**Searching crystals that contain zirconium for a target band gap**

Which of 11 crystals that contain zirconium has a band gap of 5.05 eV, within 0.20 eV? Band gap is calculated one candidate at a time with HSE06 in VASP 6.6.1.

Each candidate already has a calculated volume per atom, listed below.

```
candidate     structure  volume per atom (Å³)
Sr2ZrHfO6          I4/m                  13.7
ZrO2           P4_2/nmc                  11.2
ZrS         zinc blende                  23.3
ZrSnO4          P-42_1m                  12.4
MgZrInIr          F-43m                  17.8
BaZrN2           P4/nmm                  18.1
Ba2ZrSnO6         Fm-3m                  14.4
ZrSO             P4/nmm                  13.6
ZrPb2O4          I4/mmm                  15.7
Zr2HfTiO8          C222                  13.4
ZrSiGeSnO8        I-4m2                  11.2
```

For crystals that contain zirconium, earlier results link a larger volume per atom mostly to a smaller band gap, which guides the next choice.

1. Beginning with ZrS, the result is 0.00 eV.
2. The result is too low, so Ba2ZrSnO6 follows, its volume per atom smaller at 14.4 Å³. Result 5.96 eV.
3. Linear estimate from the last two results: volume per atom about 15.8 Å³. Closest remaining is ZrPb2O4, at 15.7 Å³, giving 2.81 eV.

For the wanted crystal, the search rule and the results so far give a volume per atom between 14.4 Å³ and 15.7 Å³. All untried candidates lie outside this range, so the search ends without a match. Ba2ZrSnO6 came closest, at 5.96 eV.